The goal here is to find, among 14 crystals of two elements, one with a transverse speed of sound of 3.54 km/s, within 0.10 km/s. Candidates were calculated one after another with PET-OMat-S in UPET.

Earlier calculations give the following values of mean nearest-neighbour distance for the candidates.

```
candidate    structure  mean nearest-neighbour distance (Å)
CoNi            P4/mmm                                2.458
Co3Cu             Cmmm                                2.496
TiNi         CsCl type                                2.602
PtW             P4/nmm                                2.739
BN            wurtzite                                1.566
Ge3Pb             C2/m                                2.574
Si3Ge            P-4m2                                2.385
Mn4N             Pm-3m                                2.029
ZnAg3             Cmmm                                2.878
Zr3Hf       Cu3Au type                                3.193
SnS          rock salt                                2.924
NaNi2      cubic Laves                                2.604
Si9Ge              R3m                                2.370
Co4Pt5          I4/mmm                                2.636
```

The choice is guided by earlier results for crystals of two elements. In these, crystals with a larger mean nearest-neighbour distance mostly have a lower transverse speed of sound.

1. The search begins with TiNi, which gives 2.24 km/s.
2. That is too low, so a crystal with a smaller mean nearest-neighbour distance comes next: Si9Ge, with a mean nearest-neighbour distance of 2.370 Å. It gives 4.75 km/s.
3. A straight line through the last two results puts the target at a mean nearest-neighbour distance of about 2.482 Å. Of the crystals left, Co3Cu comes nearest (2.496 Å), and it gives 2.99 km/s.
4. A linear estimate from the last two results points to a mean nearest-neighbour distance near 2.457 Å. The closest remaining candidate is CoNi, at 2.458 Å, which yields 3.23 km/s.
5. Below the target, so the search turns to a smaller mean nearest-neighbour distance. For Si3Ge, with a mean nearest-neighbour distance of 2.385 Å, the result is 4.31 km/s.

After five runs, the search stops without a match. Going by the results so far and the rule that guided the search, the crystal we want should have a mean nearest-neighbour distance between 2.385 Å and 2.458 Å, but none of the candidates not yet computed falls in that range. The closest result came from CoNi, at 3.23 km/s.